Target: a volume per atom of 14.616 Å³, within 0.200 Å³. Candidates: 12 crystals that contain platinum. Each is calculated in turn with PET-OMat-S in UPET. The following table gives each candidate with its mean atomic mass, known beforehand.

```
candidate       structure  mean atomic mass (u)
Pd3PtSi4             P4mm                 78.34
CoNi6Pt             Fm-3m                 75.77
PdPtF6                R-3                 51.94
Fe5Ni3Pt2          P4/mmm                 84.55
MnFe2Pt5           I4/mmm                142.75
Al3CuAg3Pt           P4mm                 82.90
Tl2Pt10AsP           Pmmm                176.10
PdPt3Si2Ge2            Pm                111.64
Pt4BC              I4/mmm                133.86
PtWSi        half-Heusler                135.67
ZnPt              WC type                130.23
AlPt              WC type                111.03
```

The choice of candidates relies on earlier results for crystals that contain platinum. There, the volume per atom mostly rises with the mean atomic mass. Those with a higher mean atomic mass mostly have a larger volume per atom.

The first candidate is Fe5Ni3Pt2. Its volume per atom comes out as 12.230 Å³. The result falls short. The search moves to a higher mean atomic mass. The candidate is Pt4BC, at 133.86 u. The result is 13.106 Å³. The last result is too low. A crystal with a higher mean atomic mass is next. This is Tl2Pt10AsP, with a mean atomic mass of 176.10 u. It gives 16.829 Å³. The target should lie near a mean atomic mass of 150.99 u, by a straight line through the last two results. MnFe2Pt5 has 142.75 u, the nearest value left. The calculation gives 14.641 Å³. Its value meets the target of 14.616 Å³ within the tolerance. The search stops with this crystal.